**Locating a required mean nearest-neighbour distance among crystals of space group I4/mmm**

Which of these 9 crystals of space group I4/mmm reaches a mean nearest-neighbour distance of 2.8764 Å, within 0.0300 Å? Candidates are calculated singly with r2SCAN in VASP 6.6.1.

For each candidate, the mean atomic mass is given:

| candidate | mean atomic mass (u) |
|---|---|
| ScAl2GaAs4 | 58.5 |
| HfH2 | 60.2 |
| Ag5I4F | 106.6 |
| Co3Pd2Pt2 | 111.4 |
| Ca2ZnH6 | 16.8 |
| TiAl4Co6Mo | 50.4 |
| Cd3Te2Se | 111.9 |
| HfSi2 | 78.2 |
| NiAg3 | 95.6 |

Earlier results for crystals of space group I4/mmm show that a higher mean atomic mass mostly goes with a larger mean nearest-neighbour distance. This guides the choice.

We start with NiAg3: 2.7913 Å. Too low, so the next pick has a higher mean atomic mass: Ag5I4F, 106.6 u, giving 2.6674 Å. Ag5I4F goes the wrong way, contrary to the rule of thumb. So mean atomic mass is not the whole story. We go on. To bring the value up, we choose a higher mean atomic mass. Cd3Te2Se has 111.9 u and gives 2.8916 Å. This is the crystal sought, found after three runs.